We searched 13 single layers for one with an ionisation energy of 10.5 eV, to within 0.2 eV. Candidates were calculated one after the other with PBE in the unnamed code.

Earlier calculations give the band gap of every candidate. These values are collected in the table below.

```
candidate	band gap (eV)
Sc2Sb2Te3SeS2	0.7
Zr3TiS8	0.7
SiF4	6.8
ScSbTe2Se	1.0
BiAsTe2Se	0.5
BaBiS2F	1.0
PtSe2	1.4
Si2Se3S	2.8
MnZnCl4	1.9
Zr2TiSe6	0.2
Ti3Se5S	0.6
Zr3HfS8	1.2
PbF4	2.6
```

Among single layers, a larger band gap mostly goes with a higher ionisation energy, according to earlier results. This guides which candidate to try next.

The search begins with Sc2Sb2Te3SeS2. Its ionisation energy is 5.4 eV. Too low a value calls for a larger band gap. The next candidate is SiF4, at 6.8 eV, and it gives 10.7 eV. This crystal therefore meets the requirement, and no further candidates need to be calculated.